Locating the biaxial strain in the (001) plane at which Ge (diamond) reached the desired density

The question was at which biaxial strain in the (001) plane the density of Ge (diamond) would reach 5.22 g/cm³, within 0.01 g/cm³. Calculations with PBE in VASP 6.6.1 were used to answer it. No settings other than -3.6, -2.4, -1.2 and 0 % could be used for the runs.

The value obtained in the first run, at −1.2 %, was 5.13 g/cm³.

The value obtained so far was too low. Since stretching a crystal usually lowers its density, the next run used −2.4 %, which gave 5.22 g/cm³.

This lay within the tolerance of the target, and the search ended there after two runs.